We have 11 crystals of space group F-43m to choose from. We want one with a density of 5.439 g/cm³, give or take 0.300 g/cm³. Each candidate is calculated in turn with PBEsol in VASP. The mean atomic mass is already known for every candidate. Here it is:

```
candidate   mean atomic mass (u)
KLaTiSnO6                     44
MgTi4MnO8                     28
In2AuSb                      137
MgCdAuSn                     113
Ag2AuGe                      121
ZnNiAuPt                     129
CrFeNi4S8                     43
In5AuS8                       73
RbLaTiNbO6                    46
TiInAgPd                      94
BaSrZrVO6                     46
```

To choose, we use what earlier results show for crystals of space group F-43m. Those with a higher mean atomic mass mostly have a higher density as well.

The first candidate is MgCdAuSn. Its density comes out as 9.064 g/cm³. We are above the target. So we look for a lower mean atomic mass. In5AuS8, at 73 u, gives 5.424 g/cm³. So the search ends here, after two runs. This is the crystal we wanted.